## Finding a crystal with the right band gap among crystals of space group R3

The task is to find, among 12 crystals of space group R3, a crystal with a band gap of 2.4 eV, to within 0.2 eV, calculating one candidate at a time with r2SCAN in the unnamed code.

The earlier calculations give us the mean nearest-neighbour distance of every candidate, as the table shows:

```
candidate      mean nearest-neighbour distance (Å)
Y3Au3Se4S2                                    2.62
CrW3Mo2N6                                     2.12
Ga7Sn                                         2.73
LiSn2BiO6                                     2.09
Sc2AlBiO6                                     2.00
SiBPN4                                        1.49
SrCa2Ga3Ge3H3                                 2.09
Si11Sn                                        2.37
ScAlGaInO6                                    1.96
Hg6Se5S                                       2.62
LiTi2BiO6                                     1.93
LiV2HO6                                       1.64
```

For crystals of space group R3, earlier results show that the mean nearest-neighbour distance and the band gap mostly move in opposite directions, with a larger mean nearest-neighbour distance going along with a smaller band gap, and that guides the search. We start with Sc2AlBiO6, and its band gap comes out as 2.9 eV. The value lies above the target. A crystal with a larger mean nearest-neighbour distance should help, so CrW3Mo2N6 (2.12 Å) is next, giving 0.0 eV. The value is too low. The next choice is therefore LiSn2BiO6, which has a smaller mean nearest-neighbour distance of 2.09 Å, and its result is 2.6 eV. With that result, close to 2.4 eV, this crystal is the one the search was looking for.